The aim of this search is to find the biaxial strain in the (010) plane at which the volume per atom of InAgSn (Cm) reaches 24.479 Å³, within 0.030 Å³. The question is answered with PBE calculations in CP2K 2026.2. It should be kept in mind that the runs are restricted to the settings -2, -1, 0, +1 and +2 %.

The initial run is made at 0 % and gives 24.203 Å³. So far the value is too low. Since stretching a crystal usually gives it more volume, the next setting should lie on the side that corrects this, and +1 % was chosen. It gave 24.372 Å³.

A linear estimate from the last two points puts the target at roughly +1.6 %. The next run is therefore made at +2 %, the nearest available setting, and gives 24.482 Å³. This result lies close enough to the target, so no further runs are needed.

The table below lists all of the runs described above, in the order in which they were carried out.

```
strain (%)  volume per atom (Å³)
0                         24.203
1                         24.372
2                         24.482
```